Identifying one of the films with (010) faces with a specified ionisation energy

Target for this search: an ionisation energy of 9.45 eV, within 0.06 eV, among 11 films with (010) faces. The candidates are calculated one by one with HSE06@PBE in GPAW 26.7.0. The structures used here are those obtained from a relaxation with PBE. Earlier calculations provide the band gap for every candidate, as given in the following table.

```
candidate         crystal structure                    film  band gap (eV)
Ga2In3As2P3(010)                 Cm                   8.3 Å           1.78
SiO2(010)                    Pna2_1                  14.3 Å           5.62
ZnCd2Se2S(010)                   Cm                   8.4 Å           2.43
Ge3TeSeS(010)                    Cm                  10.0 Å           1.10
Ga3As2P(010)                   Imm2                  18.0 Å           1.58
AlGa2P3(010)                   Imm2                  11.7 Å           1.87
Al6SbAs4P(010)                   Cm                  12.3 Å           1.52
LiSbSe2(010)                 P2_1/m                   8.6 Å           0.96
GaInAsP(010)                     Cm                   8.3 Å           1.75
ZrO2(010)                         –  8 Å, Zr at the surface           3.57
ZnSb(010)                      Pbca                  11.7 Å           0.82
```

Earlier results for films with (010) faces show that those with a larger band gap mostly have a higher ionisation energy. This trend guides the choice of candidates here.

1. The search began with Ga3As2P(010). Its ionisation energy came out as 5.35 eV.
2. Too low. Following the rule of thumb, SiO2(010) was chosen next for its larger band gap of 5.62 eV, and it gave 9.46 eV.

This identifies the crystal in question, and no further candidates were examined.